Among 10 crystals of four elements, the search looks for a minimum direct gap of 1.5 eV, within 0.2 eV. Each candidate receives its own calculation with HSE06 in the unnamed plane-wave code.

Each candidate already has a calculated mean nearest-neighbour distance from earlier work, listed here:

| candidate | mean nearest-neighbour distance (Å) |
|---|---|
| YBiSeO2 (Cmcm) | 2.4583 |
| Cd2Ge2AsP3 (C2) | 2.4059 |
| MgCdPb2P4 (I-4) | 2.5668 |
| Mg2TiGeSe6 (R3) | 2.5522 |
| Mg2SiGeSe6 (R3) | 2.5035 |
| AlGaIn2Sb4 (R3m) | 2.7078 |
| LuScNb2O8 (I-4m2) | 1.8867 |
| K2Ge2Pb2O7 (P-3) | 1.9821 |
| Mg2ZnSe2S (Cmc2_1) | 2.4299 |
| YScCO (P6_3mc) | 2.1603 |

For crystals of four elements, earlier results link a larger mean nearest-neighbour distance to a smaller minimum direct gap in most cases. The choice of the next candidate follows this trend.

A calculation for MgCdPb2P4, the first candidate, gives a minimum direct gap of 0.7 eV. The value is too low, so Mg2ZnSe2S, with a smaller mean nearest-neighbour distance of 2.4299 Å, comes next and gives 3.5 eV. A linear estimate from the last two results places the target near a mean nearest-neighbour distance of 2.5277 Å. The closest candidate left is Mg2SiGeSe6, at 2.5035 Å, which yields 1.3 eV. The crystal therefore fits the target, which ends the search.